Our target is a minimum optical phonon frequency of 165 cm⁻¹, with a tolerance of 5 cm⁻¹. The candidates are 13 crystals of space group Cm. We compute their minimum optical phonon frequencies one by one with PET-OMAD-S in UPET. Before starting, we collect the volume per atom of each candidate. These results come from earlier calculations and appear in the table below.

| candidate | volume per atom (Å³) |
|---|---|
| Al6AsP5 | 20.843 |
| ZnCd6S7 | 23.861 |
| ZrSiGeN4 | 10.949 |
| Ga6AsP5 | 20.511 |
| Si8GeSn3 | 23.414 |
| ZrSi2Ge3 | 20.047 |
| In4As2PN | 23.919 |
| Ga3In3Sb5P | 29.803 |
| NbW3CN3 | 12.201 |
| Ti3Mo3C5 | 10.825 |
| B6AsP5 | 11.867 |
| Al2InSbP2 | 24.537 |
| Zn5Te3Se2 | 25.631 |

Earlier results for crystals of space group Cm show a trend. Those with a larger volume per atom mostly have a lower minimum optical phonon frequency. We use this to guide the choice.

Step 1: calculate Zn5Te3Se2. The result is 48 cm⁻¹. That value is too low. A smaller volume per atom should help, so we try Ti3Mo3C5 (10.825 Å³). The result is 167 cm⁻¹. The tolerance is met. We have found the crystal after two runs.